At which pressure does the density of Os (hcp) reach 22.68 g/cm³, within 0.02 g/cm³? This was determined with PBEsol calculations in the unnamed code. At -2, -1, 0, 0.9, 2.1, 4.5, 9, 15, 22.5 and 30 GPa, and at no other setting, runs could be performed.

Starting at 0 GPa, the calculation yields 22.74 g/cm³.

So far the result is too high, and pressure raises the density. The search therefore moves to -2 GPa, where the value is 22.63 g/cm³.

A straight line through the last two runs reaches the target at about -1.09 GPa. The nearest available setting is -1 GPa, which gives 22.69 g/cm³.

With this value inside the tolerance, the search is complete.